This search looks for the pressure that brings the density of GaInAsN (R3m) to 5.990 g/cm³ within 0.030 g/cm³. All runs use MACE-MPA-0 in MACE 0.3.16. Runs are possible only at the following settings: 0, 2, 4 and 8 GPa.

Starting at 0 GPa, the calculation gives 5.824 g/cm³. The value so far is too low. Because pressure raises the density, the next run uses 4 GPa, which gives 6.114 g/cm³. Next, 2 GPa is chosen as the setting nearest to 2.3 GPa, where a straight line through the last two runs meets the target. It gives 5.976 g/cm³. Being within the tolerance, this result concludes the search.